Finding the biaxial strain in the (0001) plane that gives Fe3Co10Pt (P3m1) a chosen in-plane stress

The question here is at which biaxial strain in the (0001) plane the in-plane stress of Fe3Co10Pt (P3m1) reaches 2.88 GPa, within 0.60 GPa. I answered it with EAM calculations in LAMMPS 22 Jul 2025. The set of possible settings is -2, -1, +1 and +2 %, and no others can be run.

The first calculation is at -1 %. The result is -3.29 GPa. So far the result is too low. Since more stretching needs more tensile stress, the next setting should be +1 %. The run with +1 % gives 2.85 GPa. This value is close enough to 2.88 GPa. No further runs are needed.